We want the share of Al replaced by In at which the volume per atom of Al2PN (R3m) reaches 17.82 Å³, within 0.10 Å³, and we find it with LDA calculations in the unnamed code. We can only run calculations at 0, 25, 62.5, 75 and 100 %, so those are the settings we have to work with.

We begin with 75 %, which gives 18.18 Å³.

That is too high, and one run doesn't tell us which way to go, so we try 100 % next, which gives 19.58 Å³.

Wrong direction. We go to the other side, to 62.5 %, and get 17.60 Å³.

No setting does the job. The neighbours 62.5 % and 75 % bracket 17.82 Å³, but both miss the tolerance. Of the two, 62.5 % gets nearest, with 17.60 Å³. Interpolating linearly between them, we would hit 17.82 Å³ at about 67 %.